For GeSnO2 (Cmc2_1), the pressure giving a minimum direct gap of 2.68 eV within 0.02 eV is located by calculations with HSE06@PBE in GPAW. The calculations used structures previously relaxed with rev-vdW-DF2. Runs can be performed at 0, 1.5, 3 and 4.5 GPa, and at no other setting.

Run 1 is made at 4.5 GPa and gives 2.57 eV.
The first run used the extreme setting at one end of the available range, and its value was already too low. Only settings on one side of it could therefore raise the value, and the next run used 3 GPa, which gave 2.67 eV.
This lies within the tolerance of the target value, and the search ends here.